Here we have 12 crystals of space group Cm. We want one whose effective electron mass is 0.26 mₑ, give or take 0.04 mₑ. The runs use PBE in CP2K, one candidate at a time. Before these calculations, all structures had been relaxed with PBEsol. The minimum direct gap of every candidate is known from earlier calculations. Here they are.

```
candidate,minimum direct gap (eV)
CaAlTlN2,1.45
LuAl2InO6,3.11
Al2Ga4AsP5,1.40
Sc3Al2GaN6,2.86
Al4InBN6,2.47
CaInTlN2,0.35
Sc3AlO6,3.81
Zr2HfSi2GeN8,0.88
CaGaTlN2,0.67
ZrTiN2O,1.51
Zn5CdSe3S3,1.46
YScInN3,1.04
```

Earlier results for crystals of space group Cm show a pattern. Those with a larger minimum direct gap mostly have a larger effective electron mass. We use this to choose the next candidate.

The first candidate is ZrTiN2O. Its effective electron mass comes out as 1.18 mₑ. The value is above the target. Next comes CaInTlN2, whose minimum direct gap is smaller at 0.35 eV. The result is 0.07 mₑ. A linear estimate through the two most recent results gives a minimum direct gap of about 0.55 eV. Of the candidates still available, CaGaTlN2 lies nearest at 0.67 eV, and its result is 0.12 mₑ. Linear estimate puts the minimum direct gap at about 1.57 eV, so Zn5CdSe3S3 (1.46 eV) is next. It gives 0.13 mₑ. This search finds no crystal. The results so far suggest a minimum direct gap between 1.46 eV and 1.51 eV. The rule of the search suggests the same. But no candidate left to try lies in that range. Of all results, Zn5CdSe3S3 came closest, at 0.13 mₑ.